For Al5AsP4 (I-4), the electron affinity depends on the thickness of a film with (100) faces. The search seeks an electron affinity of 4.58 eV, within 0.01 eV. The calculations use GPAW with PBE. Calculations are available only at 4.4, 8.8, 13.2 and 17.6 Å.

The first run is made at 8.8 Å. The result is 4.62 eV. The value is above the target. The direction is not yet known, so a second run follows at 4.4 Å. The result is 4.64 eV. The direction was wrong. A run at 13.2 Å follows on the other side. The result is 4.58 eV. The result lies within the tolerance. No further runs were needed.